### Search among crystals that contain lanthanum for a given mean nearest-neighbour distance

A crystal with a mean nearest-neighbour distance of 2.05 Å (tolerance 0.04 Å) is sought among 9 crystals that contain lanthanum. Each candidate is calculated in turn, using WC in Quantum ESPRESSO. The candidates are listed with their known mean atomic masses:

```
candidate                  mean atomic mass (u)
LaP (rock salt)                           84.94
La3ScO (Pm-3m)                            95.54
LaIn3 (Cu3Au type)                       120.84
La3YO (Pm-3m)                            104.33
LaYMgO4 (I4mm)                            45.16
LaAlO3 (cubic perovskite)                 42.78
LaAgNCl (R3m)                             74.06
La2Br3Cl3 (P-6)                           77.99
K2LaAgCl6 (Fm-3m)                         53.77
```

In earlier results for crystals that contain lanthanum, the mean nearest-neighbour distance is mostly larger where the mean atomic mass is higher. This was taken as a guide for the search among crystals that contain lanthanum.

1. First run, La3YO: mean nearest-neighbour distance 2.76 Å.
2. Since the result is too high, K2LaAgCl6 follows, its mean atomic mass being lower at 53.77 u. It gives 2.89 Å.
3. K2LaAgCl6 does not follow the rule of thumb: its result moved away from the target. Factors besides the mean atomic mass matter. Search continued. To bring the value down, LaAlO3 is calculated (mean atomic mass 42.78 u, lower): 2.05 Å.

The crystal sought is therefore this one. No further candidates were examined.